Biaxial strain in the (0001) plane needed for a chosen strain normal to the plane in Cd4Te3Se (P3m1)

Which biaxial strain in the (0001) plane brings the strain normal to the plane of Cd4Te3Se (P3m1) to 0.7 %? We accept results within 0.2 %. Each run is done with UPET at the PET-OMAD-S level. The list of possible settings is fixed: -2, -1, +1 and +2 %. Runs at other settings are not possible.

We start at +1 %. The result is -0.8 %. So far the result is too low. From physics, a crystal that is stretched in a plane usually gets thinner across it. The next setting is chosen on the side this points to. -2 % gives 1.6 %. A straight line through the last two points hits the target near -0.9 %. Running at -1 %, the closest setting, gives 0.8 %. The result falls within the tolerance. The search is done, with three runs in total.